## Biaxial strain in the (111) plane as a control parameter for the mean nearest-neighbour distance of SrTiO3 (cubic perovskite)

The aim here is to find the biaxial strain in the (111) plane at which the mean nearest-neighbour distance of SrTiO3 (cubic perovskite) equals 2.074 Å to within 0.003 Å. The calculations use PBEsol as implemented in VASP 6.6.1. Calculations are available only at -4.5, -3, -1.5 and 0 %.

The initial run is made at 0 % and gives 2.109 Å.

So far the value is too high. It is known that stretching a crystal usually moves its atoms apart. The next run accordingly used −3 % and obtained 2.073 Å.

The value falls within the tolerance, which ends the search after two runs.

Interpolation between the runs places the exact value of 2.074 Å at about −2.92 %.